Tuning the in-plane stress of Ta4CoRuMo2 (R-3m) by biaxial strain in the (0001) plane

The question is which biaxial strain in the (0001) plane brings the in-plane stress of Ta4CoRuMo2 (R-3m) to 4.2 GPa, within 0.8 GPa. Each run uses PBEsol in VASP 6.6.1. The search is limited to runs at -2, -1, +1 and +2 %.

The first run, at +2 %, gives 7.7 GPa. Because more stretching needs more tensile stress, a value that is too high points to -1 %. That setting gives -4.1 GPa.

A linear estimate from the last two runs puts the target near +1.1 %. The closest setting, +1 %, yields 3.9 GPa. The result lies within tolerance, and the search is complete after three runs.